### Finding the biaxial strain in the (110) plane at which BaHf2PbO6 (P4/mmm) reaches a chosen volume per atom

For BaHf2PbO6 (P4/mmm), the task is to find the biaxial strain in the (110) plane at which the volume per atom comes to 14.510 Å³, give or take 0.020 Å³. The runs were done with PBEsol in VASP. Since the calculations can only be done at 0, +0.75, +1.5 and +2.25 %, the question really comes down to which of these settings gets closest.

At 0 %, the starting point, the result is 14.100 Å³. The current result is too low, and stretching a crystal usually gives it more volume. Putting those two together, the next setting to try was +0.75 %. It gave 14.234 Å³. Drawing a straight line through the last two results puts the target at roughly +2.29 %. The closest setting I could use is +2.25 %, and it gives 14.505 Å³. This result is within the tolerance, which ends the search.